Which of 14 crystals that contain palladium has a mean nearest-neighbour distance of 2.492 Å, within 0.010 Å? The mean nearest-neighbour distance was calculated for one candidate at a time with MS-B86bl in VASP.

The mean atomic mass is available for all candidates and is tabulated here.

```
candidate   structure  mean atomic mass (u)
Pd3PtSi8        Pm-3m                  61.6
Ti2Pd          P4/nmm                  67.4
Ti2PdSi2       P4/mbm                  51.7
In8CoCuPd2     I4/mmm                 104.5
Nb2Pd          P4/nmm                  97.4
TiPd7           Fm-3m                  99.1
CoNi2PdSi4         Pm                  49.4
CuPd        CsCl type                  85.0
CoPd3Si8        Pm-3m                  50.2
TiPd3Si8        Pm-3m                  49.3
NiPd3Si8        Pm-3m                  50.2
Pd3RuSi8        Pm-3m                  53.8
Al2Pd           P-62m                  53.5
In4CoPd        P4/mmm                 104.1
```

The selection is guided by earlier results for crystals that contain palladium: in these, a higher mean atomic mass mostly goes with a larger mean nearest-neighbour distance.

A first calculation on CoNi2PdSi4 yields 2.290 Å.

To raise the result, a candidate with a higher mean atomic mass is needed. CuPd, at 85.0 u, gives 2.575 Å.

The value lies above the target. Pd3PtSi8, whose mean atomic mass is lower at 61.6 u, is therefore calculated next and gives 2.496 Å.

The result falls within the tolerance, so this crystal is the one that was looked for, and the search ends after three runs.